To find the thickness of a film with (100) faces at which the surface energy of TiPdSi2 (Pmn2_1) comes to 1.369 J/m² (within 0.008 J/m²), I did a series of PBEsol calculations with VASP 6.6.1. The setup allows runs at 3.9, 5.9, 7.8 and 9.8 Å, but not at any other setting.

The first run, at 5.9 Å, gave 1.405 J/m².

Since the value was too high and a single run gives no direction, I tried 7.8 Å next and got 1.366 J/m². That was close enough, so the search ended after two runs.